Searching crystals of space group P-42m that contain sulfur for a crystal with the maximum zone-centre phonon frequency without LO shift I need

The aim is to find, among 10 crystals of space group P-42m that contain sulfur, a crystal whose maximum zone-centre phonon frequency without LO shift is 287.98 cm⁻¹ to within 4.00 cm⁻¹. Each candidate is calculated in turn with PET-OMat-S using UPET 0.3.1. The candidates and their mean nearest-neighbour distances, as obtained in earlier calculations, are as follows:

```
candidate     mean nearest-neighbour distance (Å)
Mg4Te2SeS                                   2.600
Cu2AuAsS4                                   2.331
MgCdCu4Sn2S8                                2.365
Ga2FeS4                                     2.316
CaCdCu4Sn2S8                                2.388
Zn2CdHgS4                                   2.427
Ag2AuAsS4                                   2.369
Zn4Te2SeS                                   2.490
Hg4Te2SeS                                   2.713
Li2AuAsS4                                   2.316
```

Among crystals of space group P-42m that contain sulfur, earlier results indicate that a larger mean nearest-neighbour distance usually goes with a lower maximum zone-centre phonon frequency without LO shift. That trend is used to guide the search.

The first candidate is Zn4Te2SeS, and its maximum zone-centre phonon frequency without LO shift comes out at 246.26 cm⁻¹.

The result is too low, so a crystal whose mean nearest-neighbour distance is smaller comes next. That is Ag2AuAsS4 (2.369 Å), which gives 311.65 cm⁻¹.

Following a linear estimate based on the last two results, a mean nearest-neighbour distance near 2.413 Å should hit the target. Among the candidates left, Zn2CdHgS4 (2.427 Å) is nearest and gives 288.84 cm⁻¹.

That matches the target of 287.98 cm⁻¹, and the search ends after three runs.